Searching among crystals that contain zirconium for a prescribed formation energy

The question here is which of 9 crystals that contain zirconium has a formation energy of −0.65 eV/atom, within 0.10 eV/atom. The formation energy is calculated with PBE in CP2K, for one candidate at a time.

Previous calculations have already established the mean nearest-neighbour distance of the candidates, and these values are listed here.

| candidate | structure | mean nearest-neighbour distance (Å) |
|---|---|---|
| ZrSiO4 | I4_1/a | 1.749 |
| Zr2NbVSi4 | Pmmm | 2.651 |
| Zr3WSi4 | Pm | 2.568 |
| Zr4CN3 | Pm-3m | 2.310 |
| Y2Zr3Al3 | Amm2 | 2.948 |
| Zr4ZnPbC2 | P-6m2 | 2.517 |
| Sr2ZrHfO6 | C2/m | 2.178 |
| ZrHfO4 | I-4m2 | 2.067 |
| Sr2ZrPbO6 | Amm2 | 2.199 |

Among crystals that contain zirconium, a larger mean nearest-neighbour distance has mostly gone together with a higher formation energy in earlier results. The search makes use of this tendency.

A first calculation, for Zr4CN3, gives −1.64 eV/atom. Since the result falls short of the target, we turn to a larger mean nearest-neighbour distance and take Zr3WSi4, with 2.568 Å, which gives −0.64 eV/atom. With this value inside the tolerance, the crystal in question has been found.